Calculations with PBE in GPAW are made for one candidate at a time to find which of 11 crystals of four elements has an effective electron mass of 0.31 mₑ to within 0.04 mₑ.

Table of band gaps for all candidates, taken from earlier calculations:

| candidate | structure | band gap (eV) |
|---|---|---|
| Al2Ga2Sb3As | Fmm2 | 0.307 |
| ZrSi2SnO8 | Cm | 3.468 |
| ScAl2InN4 | Ama2 | 2.153 |
| LiZnAlF6 | P312 | 5.556 |
| Ca2ZnCdO4 | P-42m | 1.536 |
| Be2CdHgSe4 | P3m1 | 0.653 |
| Cs2Au2Br5Cl | Fmm2 | 0.776 |
| KLiTe2H2 | Pm | 2.313 |
| LaScBi2O6 | R3 | 3.032 |
| Cs2NaBiF6 | Fm-3m | 4.992 |
| LaTiBiO6 | P312 | 1.765 |

For crystals of four elements, earlier results link a larger band gap to a mostly larger effective electron mass. The next candidate is chosen on that basis. Run 1: Al2Ga2Sb3As, 0.12 mₑ. Since the result is below target, Cs2Au2Br5Cl is chosen for its larger band gap of 0.776 eV. It gives 0.26 mₑ. Below target. The next candidate, Ca2ZnCdO4, has a larger band gap of 1.536 eV and returns 0.32 mₑ. This is the crystal that was looked for, and the search ends.